Question: which of 10 crystals that contain antimony reaches a minimum direct gap of 0.69 eV, to within 0.10 eV? Candidates are run one after another with revTPSS in VASP. The structures used here come from an earlier relaxation with PBEsol. Here is the mean atomic mass of every candidate, known beforehand:

```
candidate      structure  mean atomic mass (u)
GaIn2Sb3N6            Cm                    62
Al2GaSb3            P3m1                    81
ScPb2SbO6          Fm-3m                    68
AlIn2Sb3            Imm2                   104
Sb2O3               Pccn                    58
InAlSb2              R3m                    96
Li2NbSbO6             R3                    32
YNiSb       half-Heusler                    90
KSbF6           P4_2/mcm                    34
AlIn3Sb4            Pmm2                   107
```

Earlier results for crystals that contain antimony show that those with a higher mean atomic mass mostly have a smaller minimum direct gap. This helps decide which candidate to try next.

The first candidate is GaIn2Sb3N6, with a minimum direct gap of 0.86 eV.

That is too high, so next comes a crystal with a higher mean atomic mass: Al2GaSb3, at 81 u. It gives 0.66 eV.

This is the crystal the search was after, found after two runs.